Calculations with CHGNet 0.3.0 in the chgnet package serve to find the biaxial strain in the (100) plane that brings the density of TiO2 (I4_1/amd) to 3.77 g/cm³, to within 0.01 g/cm³. Calculations are available only at -1.6, -0.8, 0, +0.8 and +1.6 %, so the answer must be chosen from these settings.

Starting at −1.6 % gives 3.83 g/cm³. Because stretching a crystal usually lowers its density, a value that is too high calls for a move to −0.8 %. That setting gives 3.80 g/cm³.

The last two points, joined by a straight line, meet the target at roughly 0.00 %. The closest available setting is 0 %, with a result of 3.77 g/cm³. This agrees with the target of 3.77 g/cm³ within the tolerance, so the search ends after three runs.

For reference, the runs described above are listed below in the order of execution.

```
strain (%)  density (g/cm³)
−1.6                   3.83
−0.8                   3.80
0                      3.77
```